# Tuning the in-plane stress of YSc2N3 (P4/mmm) by biaxial strain in the (100) plane

This search looks for the biaxial strain in the (100) plane at which the in-plane stress of YSc2N3 (P4/mmm) hits -6.9 GPa to within 0.7 GPa, using PBEsol as implemented in GPAW 26.7.0. Runs are possible only at -1.5, -0.75, +0.75 and +1.5 %.

A first calculation at -0.75 % yields -3.4 GPa. The value so far is too high. Since more stretching needs more tensile stress, the next setting to try is -1.5 %, which gives -6.9 GPa. That meets the target of -6.9 GPa within the tolerance, so no further runs are needed.